The task is to find a biaxial strain in the (001) plane for Sr6ZnRu2O12 (C2/m). At that biaxial strain in the (001) plane, the in-plane stress should be 2.72 GPa, within 0.60 GPa. Calculations with PBEsol in VASP answer this. The settings at which a calculation may be performed are restricted to -2.4, -1.2, +1.2 and +2.4 %.

The first run is at +2.4 %. It gives 4.59 GPa. So far the result was too high. It is known that more stretching needs more tensile stress. That pointed to -1.2 % as the next setting. The run gave -2.97 GPa. A linear estimate from the last two runs points to about +1.5 %. The run at +1.2 % is the nearest possible. Its value is 2.48 GPa. This result is within the tolerance. In total the search used three runs.